Which biaxial strain in the (001) plane puts the mean nearest-neighbour distance of Cs2NaYBr6 (Fm-3m) at 2.992 Å, within 0.001 Å? Calculations with PBEsol in VASP settle it. Runs are only available at -0.8, 0, +0.8 and +1.6 %.

The first run, at +1.6 %, gives 3.012 Å.

The value is too high, and since stretching a crystal usually moves its atoms apart, the next run uses 0 %. It gives 3.006 Å.

Not far enough yet. Going further, to −0.8 %, gives 2.992 Å.

That is close enough, so the search stops after three runs.